Finding a crystal with the wanted lattice thermal conductivity at 300 K among crystals of two elements

Among 12 crystals of two elements, I wanted one with a lattice thermal conductivity at 300 K of 658 W/(m K), to within 8 W/(m K). The lattice thermal conductivity at 300 K was calculated with rev-vdW-DF2 in VASP for one candidate at a time.

For each candidate the mean atomic mass is already known and given here.

```
candidate,structure,mean atomic mass (u)
GaSe,P-6m2,74.3
CdBr2,R-3m,90.7
SbP5,Cm,46.1
BS,R-3m,21.4
AlS,R-3m,29.5
BN,wurtzite,12.4
NiO2,CdI2 type,30.2
WS2,P6_3/mmc,82.7
PdO2,CdI2 type,46.1
MoS2,P6_3/mmc,53.4
BS,P-3m1,21.4
BeTe,R-3m,68.3
```

For crystals of two elements, earlier results point to a pattern: a higher mean atomic mass usually comes with a lower lattice thermal conductivity at 300 K. That is what I went by here.

First candidate: PdO2, with 187 W/(m K).

To bring the value up I chose BN, with a lower mean atomic mass (12.4 u). It gives 662 W/(m K).

This crystal fits the target within the tolerance, and I stopped the search after two runs.